## Screening crystals that contain zirconium by density

Here, 13 crystals that contain zirconium are candidates. One of them should have a density of 4.389 g/cm³, within 0.300 g/cm³. The candidates are calculated one by one with PW91, using SIESTA 5.4.2. For each candidate, the mean atomic mass is known in advance. The values are as follows.

| candidate | mean atomic mass (u) |
|---|---|
| Li4ZrTi3 (I4mm) | 32.82 |
| ZrSiO4 (F-43m) | 30.55 |
| ZrZnO3 (C2/m) | 40.92 |
| ZrAlC2 (R-3m) | 35.56 |
| LaZrCoAu (Amm2) | 121.51 |
| Zr2V (P-6m2) | 77.80 |
| ZrSiO4 (I4_1/amd) | 30.55 |
| ZrTi7N4 (Cm) | 40.19 |
| ZrTaAlC3 (Imm2) | 55.86 |
| ZrAl2PbO6 (P4/mmm) | 44.84 |
| ZrHfNiP (P2_1/m) | 89.85 |
| Zr2TlC (P6_3/mmc) | 99.71 |
| ZrHfPtP (P2_1/m) | 123.94 |

Earlier results for crystals that contain zirconium show that those with a higher mean atomic mass mostly have a higher density. This is used to guide the choice.

The first choice is ZrTaAlC3, with a result of 8.069 g/cm³. This is too high. So a crystal with a lower mean atomic mass is taken next: ZrSiO4 (I4_1/amd), with 30.55 u. It gives 4.528 g/cm³. This crystal is accordingly the one looked for, and no further crystals are examined.